One candidate at a time, the maximum gap near the Fermi level of 15 barium-doped crystals that contain oxygen is calculated with PBEsol in the unnamed code until one comes to 0.40 eV within 0.10 eV. The distance to the site's neighbours of each candidate, from earlier calculations, is listed below.

| candidate | crystal structure | defect | mean distance to neighbours (Å) |
|---|---|---|---|
| LiLa2FeO6 | R-3 | Ba-doped, cell of 40 atoms | 2.722 |
| ZrO2 | P4_2/nmc | Ba-doped, cell of 48 atoms | 2.555 |
| KPd2O3 | R-3m | Ba-doped, cell of 48 atoms | 2.660 |
| LaN3O6 | R3m | Ba-doped, cell of 50 atoms | 2.790 |
| Y2O3 | P-3m1 | Ba-doped, cell of 45 atoms | 2.601 |
| NaLiAl2O4 | C2/m | Ba-doped, cell of 32 atoms | 2.563 |
| Sr2ScBiO6 | R-3 | Ba-doped, cell of 40 atoms | 2.611 |
| SrSiO3 | cubic perovskite | Ba-doped, cell of 40 atoms | 2.636 |
| PbTiO3 | P4mm | Ba-doped, cell of 30 atoms | 2.751 |
| Sr2GeO4 | Ama2 | Ba-doped, cell of 28 atoms | 2.513 |
| K2NbSbO6 | Pmm2 | Ba-doped, cell of 40 atoms | 2.813 |
| SrMoO4 | I4_1/a | Ba-doped, cell of 48 atoms | 2.675 |
| YTaO4 | C2/c | Ba-doped, cell of 24 atoms | 2.575 |
| MgO2 | Pa-3 | Ba-doped, cell of 48 atoms | 2.529 |
| KLiTaNbO6 | R3 | Ba-doped, cell of 40 atoms | 2.799 |

Earlier results for barium-doped crystals that contain oxygen show that those with a larger distance to the site's neighbours mostly have a smaller maximum gap near the Fermi level, which guides the choice.

Starting with Ba-doped NaLiAl2O4, the calculated maximum gap near the Fermi level is 3.62 eV. Too high, so the search moves to a larger distance to the site's neighbours and takes Ba-doped KLiTaNbO6, with 2.799 Å. The result is 2.22 eV. As the value is above the target, Ba-doped K2NbSbO6 is chosen next for its larger distance to the site's neighbours of 2.813 Å. It yields 0.38 eV. The result is close enough to the target, and the search among crystals stops here.